Finding the pressure at which TaNb3VN5 (R3m) reaches a target mean nearest-neighbour distance

This section seeks the pressure that brings the mean nearest-neighbour distance of TaNb3VN5 (R3m) to 2.1402 Å, within 0.0008 Å. The calculations are done with PBEsol in Quantum ESPRESSO. Within this work, runs are possible at 0, 2, 4, 6 and 8 GPa and at no other settings.

Starting at 0 GPa, the calculation gives 2.1436 Å.

It is known that pressure usually brings the atoms closer together. With the present value too high, the next run therefore uses 4 GPa, which yields 2.1358 Å.

Linear estimation from the last two runs gives about 1.7 GPa. Of the available settings, 2 GPa lies nearest, and it yields 2.1396 Å.

Here the tolerance is met, and the search stops after three runs in total.

For reference, every run discussed in this section is collected in the following table in chronological order.

```
pressure (GPa)  mean nearest-neighbour distance (Å)
0                                            2.1436
4                                            2.1358
2                                            2.1396
```